The target is a mean nearest-neighbour distance of 2.016 Å for Zr2Ti2NbN5 (C2/m), with a tolerance of 0.005 Å. The setting varied is thickness of a film with (100) faces. Each run is a PET-MAD-S 1.6 calculation in UPET 0.3.1. No setting other than 4.5, 9.1, 13.6 and 18.2 Å is open for a run.

The search starts at 13.6 Å. The result there is 2.103 Å. The result is too high. With only one point, the direction is unknown. A second run at 9.1 Å gives 2.078 Å. Not far enough yet. The next setting is 4.5 Å, further in the same direction. It gives 2.014 Å. This lies close enough to the target of 2.016 Å. The search stops after three runs.